Calculations with PBEsol in the unnamed code serve to establish the pressure at which Sn6As3P (R-3m) attains a volume per atom of 28.21 Å³, within 0.06 Å³. The available runs are restricted to the settings 0, 0.5, 1 and 2 GPa.

A first calculation at 0 GPa gives 29.35 Å³. As the current value is too high and pressure lowers the volume per atom, the search moves to 1 GPa. The result there is 28.77 Å³. The last two results, joined by a straight line, reach the target at roughly 1.97 GPa. At 2 GPa, the nearest available setting, the result is 28.24 Å³. With this result the target of 28.21 Å³ is met within the tolerance, and the search ends.